### Finding the biaxial strain in the (010) plane at which Si2GeSnO8 (Pm) attains a chosen density

I sought the biaxial strain in the (010) plane at which the density of Si2GeSnO8 (Pm) reaches 5.450 g/cm³ within 0.010 g/cm³, using SevenNet-0 calculations in SevenNet. Calculations can be carried out only at the following settings: -2, -1, 0, +1 and +2 %.

I began at -1 % and obtained 5.519 g/cm³.

It is known that stretching a crystal usually lowers its density. As my value so far was too high, I moved to 0 %, where the calculation gave 5.450 g/cm³. The result agrees with the target within the tolerance, and the search was complete after two runs.